The task is to find, among 10 crystals that contain bismuth, a crystal whose minimum direct gap is 1.5 eV within 0.1 eV. The calculations use PBEsol in VASP. They are done one candidate at a time. The following table lists the volume per atom of the candidates. All values come from earlier calculations.

```
candidate,volume per atom (Å³)
NaTi2BiO6 (Fm-3m),11.45
NbFeBi (half-Heusler),18.06
Cs2CuBiF6 (Fm-3m),18.05
CaMg2Bi2 (P-3m1),29.45
ScBiO3 (R-3c),12.97
RbBiTe2 (R-3m),37.80
Ba2BiPO6 (Fm-3m),13.39
NaTi2BiO6 (P4/mmm),11.51
Ge2Bi2S5 (Cm),24.00
BiSbSe3 (Cc),26.91
```

We know something from earlier results. In crystals that contain bismuth, the minimum direct gap is mostly smaller when the volume per atom is larger. The search uses this.

The first candidate is Ge2Bi2S5. Its minimum direct gap comes out as 0.5 eV.

The last result is too low. So the next candidate has a smaller volume per atom: Ba2BiPO6, at 13.39 Å³. It gives 3.0 eV.

Drawing a straight line through the last two results gives about 19.76 Å³ for the volume per atom. Of those left, NbFeBi (18.06 Å³) is nearest: 1.3 eV.

Linear estimate from the last two results: volume per atom about 17.51 Å³. Closest remaining candidate Cs2CuBiF6 (18.05 Å³) gives 1.5 eV.

That crystal meets the target of 1.5 eV. The search ends after four runs.